PET-OMAD-S calculations in UPET, done one candidate at a time, are used to find which of 13 crystals of three elements has a heat capacity at 300 K within 0.3 J/(K·mol of atoms) of 19.0 J/(K·mol of atoms). Each candidate is listed with its mean atomic mass, which is known beforehand.

```
candidate,structure,mean atomic mass (u)
Sc3InO,Pm-3m,53.14
Cs2PtC2,P-3m1,96.98
LuTiN2,P4/mmm,62.71
ZrHf2B6,R-3m,57.01
ScAl3N4,Pm-3m,22.74
CaCN2,R-3m,20.03
Al4P3N,P-43m,26.86
MgTiS3,R-3,33.67
TiTaRh6,Fm-3m,105.78
KMgSb,P4/nmm,61.72
LiAl2Pd,Heusler,41.83
NbFeSb,half-Heusler,90.17
Cs2PdC2,P-3m1,79.25
```

The choice is guided by earlier results for crystals of three elements, in which a higher mean atomic mass mostly goes with a higher heat capacity at 300 K.

LiAl2Pd is the first candidate. Its result is 22.2 J/(K·mol of atoms).

Since the result is above the target, the next candidate should have a lower mean atomic mass. We choose CaCN2 (20.03 u), which gives 17.3 J/(K·mol of atoms).

From a straight line through the two most recent results, the target corresponds to a mean atomic mass of about 27.59 u. The closest remaining crystal is Al4P3N (26.86 u), with a result of 19.9 J/(K·mol of atoms).

We next take ScAl3N4, whose mean atomic mass of 22.74 u is closest to the linear estimate of 24.50 u from the last two results. It gives 17.9 J/(K·mol of atoms).

After four runs, we stop the search without having found the crystal we were looking for. The rule we followed, together with the values obtained so far, places the wanted mean atomic mass between 22.74 u and 26.86 u. No candidate left on the list lies in that interval. The nearest value we obtained was 19.9 J/(K·mol of atoms), for Al4P3N.